At which biaxial strain in the (0001) plane does the maximum zone-centre phonon frequency without LO shift of ZrTiS4 (P-3m1) reach 343 cm⁻¹, within 1 cm⁻¹? This is determined here through PBE+D3(BJ) calculations in GPAW. Calculations are available only at the following settings: 0, +1, +2 and +3 %.

A first calculation is made at 0 %, with the result 368 cm⁻¹. An extreme setting was used for the first run, and the resulting value exceeded the target. The remaining settings all lie on one side of it. Of these, +1 % came next and gave 360 cm⁻¹. A linear estimate from the last two results places the target near +3.1 %. At +3 %, the closest setting available, the value is 343 cm⁻¹. The target is thereby reached within the tolerance, which ends the search after a total of three runs.